### Finding the pressure that gives InCu2Au (F-43m) a chosen volume per atom

This search uses PBEsol+D3(BJ) in GPAW to find the pressure at which InCu2Au (F-43m) reaches a volume per atom of 14.422 Å³ within 0.060 Å³. Only a fixed set of settings is available for the runs, namely 0, 4, 8, 12 and 16 GPa.

We begin at 0 GPa and obtain 14.768 Å³. The result so far is too high. Since pressure lowers the volume per atom, the next setting should lie on the side that corrects this, so we ran 4 GPa, which gave 14.414 Å³. The value is within the tolerance, which completes the search after two runs. To reach 14.422 Å³ exactly, one would need about 3.91 GPa, as interpolation between the runs shows.